The thickness of a film with (100) faces is sought at which TaMnSi4 (C2/m) has a work function of 4.54 eV, to within 0.01 eV. The work function is calculated with PBE using VASP 6.6.1. Calculations are available only at the following settings: 3.9, 7.8, 11.7 and 15.6 Å.

A first calculation at 3.9 Å gives 4.44 eV. The first run used the extreme setting at one end of the available range, and its value was already too low. Only settings on one side of it could therefore raise the value, and the next run used 7.8 Å, which gave 4.54 eV. The deviation from the target is within the tolerance. The search therefore ends.